Using r2SCAN+D3(BJ) in the unnamed plane-wave code, I calculate the effective electron mass of one candidate at a time, looking among 9 crystals that contain titanium for a value of 0.63 mₑ within 0.04 mₑ. Earlier calculations supply the following minimum direct gaps for the candidates.

| candidate | structure | minimum direct gap (eV) |
|---|---|---|
| TiGeTe6 | C2/m | 0.505 |
| ZrHf2TiO8 | C222 | 3.444 |
| Ca2TiSiO6 | Fm-3m | 2.911 |
| TiSn3SeS7 | Cm | 0.678 |
| TiCd2SiO6 | Fm-3m | 1.307 |
| TiO2 | P6_222 | 4.030 |
| BaSrTi2O6 | P4/mmm | 2.442 |
| ZrHf2TiO8 | I-4 | 4.054 |
| TiSiO4 | Cmmm | 1.496 |

I rely on a trend from earlier results for crystals that contain titanium: those whose minimum direct gap is larger mostly have an effective electron mass that is larger.

The search begins with Ca2TiSiO6, with an effective electron mass of 1.08 mₑ.

That is too high, so I turn to a crystal with a smaller minimum direct gap: BaSrTi2O6, at 2.442 eV. It gives 0.62 mₑ.

That puts it within the tolerance of the target, so this is the crystal sought, found after two runs.